This section searches for the biaxial strain in the (001) plane that brings the volume per atom of CaSn3 (Cu3Au type) to 26.066 Å³, within 0.040 Å³. All runs use PBEsol in Quantum ESPRESSO 7.5. We can only run the calculations at -1.5, -0.75, 0, +0.75 and +1.5 %.

The search starts at 0 %, where the result is 25.674 Å³. So far the result is too low. We know that stretching a crystal usually gives it more volume. This points to +0.75 %, which yields 25.887 Å³.

A straight line through the last two runs reaches the target at about +1.38 %. The nearest available setting is +1.5 %, which gives 26.075 Å³. This lies within the tolerance of the target, so the search ends after three runs.

The following table summarises each run of this search in the order it takes place.

```
strain (%),volume per atom (Å³)
0,25.674
0.75,25.887
1.5,26.075
```